The question here is which biaxial strain in the (0001) plane gives Cu2AgSn (P-6m2) a volume per atom of 17.96 Å³, within 0.03 Å³, and we settled it with r2SCAN calculations in VASP. The available runs are restricted to -1.6, -0.8, 0, +0.8 and +1.6 %, and intermediate settings were not computed.

The first run, at −1.6 %, gives 17.46 Å³. The value so far is too low, and since stretching a crystal usually gives it more volume, the next run moved to −0.8 %, which gave 17.61 Å³. From a straight line through the two latest points, the target should lie at about +1.07 %. The closest setting, +0.8 %, gives 17.94 Å³. This lies within the tolerance around the target of 17.96 Å³, so the search ends after three runs.

For reference, the runs just described are summarised below in the order in which they were performed.

| strain (%) | volume per atom (Å³) |
|---|---|
| −1.6 | 17.46 |
| −0.8 | 17.61 |
| 0.8 | 17.94 |